The question was at which pressure the lattice parameter a of NbMoN2 (P-3m1) would be 2.876 Å, with a tolerance of 0.002 Å. It was answered by runs with PET-OMAD-S in UPET 0.3.1. At no setting other than 0, 5, 10 and 15 GPa was a run possible.

The run at 15 GPa came first and gave 2.844 Å.

The value so far was too low. Since pressure usually shortens the lattice parameters, the next run used 10 GPa, which gave 2.859 Å.

From the last two runs, a linear estimate placed the target at roughly 4.3 GPa. The nearest setting available was 5 GPa, which gave 2.875 Å.

The target of 2.876 Å was thereby met within the tolerance, and the search ended after three runs.